Among 11 crystals that contain carbon, a crystal with a density of states near the Fermi level of 0.273 states/eV per atom is sought, with a tolerance of 0.010 states/eV per atom. Each candidate is calculated in turn, using LDA in FLEUR.

Each candidate's mean atomic mass is already available. The values are given below.

| candidate | structure | mean atomic mass (u) |
|---|---|---|
| TaNbCrC3 | P3m1 | 60.3 |
| NbC | rock salt | 52.5 |
| Mn6ZnGeC2 | P4/mmm | 49.2 |
| HfMoAsC | P3m1 | 90.3 |
| HfMoPC | P3m1 | 79.4 |
| Hf2CN | R-3m | 95.7 |
| TiTaNbC3 | P3m1 | 59.6 |
| V2CO | R-3m | 32.5 |
| HfTa2C3 | Immm | 96.1 |
| Hf5CN4 | R-3m | 96.0 |
| MoC2 | P6_222 | 40.0 |

The choice of candidates rests on earlier results for crystals that contain carbon. In these, the density of states near the Fermi level is mostly lower where the mean atomic mass is higher.

The first candidate is V2CO. Its density of states near the Fermi level comes out as 0.515 states/eV per atom. Since the result is too high, TaNbCrC3 is chosen next for its higher mean atomic mass of 60.3 u. It yields 0.593 states/eV per atom. The result for TaNbCrC3 runs against the expected trend. Thus the mean atomic mass is not the only factor. Since the result lies above the target, a crystal with a higher mean atomic mass is taken next: HfTa2C3, at 96.1 u, which gives 0.273 states/eV per atom. This crystal is therefore the one that was sought.